## Setting the maximum zone-centre phonon frequency without LO shift of GaSe (P6_3/mmc) by biaxial strain in the (0001) plane

This section determines the biaxial strain in the (0001) plane at which GaSe (P6_3/mmc) has a maximum zone-centre phonon frequency without LO shift of 293.3 cm⁻¹, within 0.5 cm⁻¹, using PET-OMat-S+D3(BJ) in UPET. For this search, the permitted settings are -0.8, 0, +0.8 and +1.6 % and no others.

At 0 %, the first run gives 299.7 cm⁻¹. Since the value is too high and the direction is not yet known, a second run follows at +1.6 %, giving 293.5 cm⁻¹. This lies within the tolerance, and the search ends here.